Finding the strain along [001] under uniaxial stress that gives NaBr (rock salt) a chosen volume per atom

Our goal: tune the strain along [001] under uniaxial stress until the volume per atom of NaBr (rock salt) comes to 25.792 Å³, to within 0.030 Å³. Each run is a PBEsol calculation done in VASP. The settings we can run are -2, -1, 0, +1 and +2 %, and those are the only ones available to us.

Starting at 0 %, we get 25.876 Å³. Here the physics tells us where to go: stretching a crystal usually gives it more volume. Our value is too high, so we step to −2 % and get 25.536 Å³.

Since the results at −2 % and 0 % fall on opposite sides of the target, we go to −1 %, between the two. That gives 25.705 Å³. No setting hits the target here. The neighbours −1 % and 0 % bracket 25.792 Å³, yet both miss by more than the tolerance. The nearest result comes from 0 %, at 25.876 Å³, and a straight line between the two puts the crossing near −0.5 %.